# A screen of sheets that contain bismuth by ionisation energy

We look for a crystal with an ionisation energy of 5.893 eV, allowing 0.070 eV, among 12 sheets that contain bismuth. One candidate at a time is calculated with HSE06@PBE in GPAW. Before these calculations, the structures had been relaxed with another method, r2SCAN+D3(BJ). Values of the band gap for all candidates, known from earlier calculations, are given here.

```
candidate                       form  band gap (eV)
BiSbS2I2                    2 layers            2.3
AgBiCl2O                single layer            2.6
Bi2Te3                      2 layers            1.0
BiSb3Se6                single layer            1.1
SrBiS2F                     2 layers            1.0
Bi2TeSe2     turned 180°, Se over Te            1.3
Bi2Sb2Te5Se                 3 layers            0.6
Bi3SbTe6                    2 layers            0.9
Bi2BrClO2                   2 layers            3.3
BiSb3Te2Se4             single layer            1.4
BiSbTeSe2                   3 layers            1.1
BiI3                    single layer            3.3
```

For sheets that contain bismuth, previous results suggest a simple guide: where the band gap is larger, the ionisation energy is mostly higher as well. The candidates are picked with this in mind.

First calculated is BiSb3Se6, and the result is 5.778 eV. Because this is too low, we try Bi2TeSe2, which has a larger band gap (1.3 eV), and obtain 5.912 eV. This crystal meets the target of 5.893 eV, and the search stops after two runs.